Finding the strain along a shortest lattice vector under uniaxial stress at which WS2 (single layer) reaches a target minimum direct gap

Calculations with PBE in VASP 6.6.1 are used to find the strain along a shortest lattice vector under uniaxial stress at which the minimum direct gap of WS2 (single layer) equals 1.69 eV within 0.02 eV. Runs are restricted to 0, +1.5, +3 and +4.5 %, and the search is confined to these settings.

A first run at 0 % yields 1.82 eV.

The opening run, at the extreme setting, gave a value above the target. That leaves settings on a single side, and +3 % came next, with a result of 1.65 eV.

Since the target falls between the results at 0 % and +3 %, the next run is at +1.5 %, between them. It gives 1.75 eV.

No available setting meets the tolerance. The target of 1.69 eV falls between the results of the adjacent settings +1.5 % and +3 %, with +3 % the closer at 1.65 eV. By linear interpolation the target would be reached at about +2.4 %.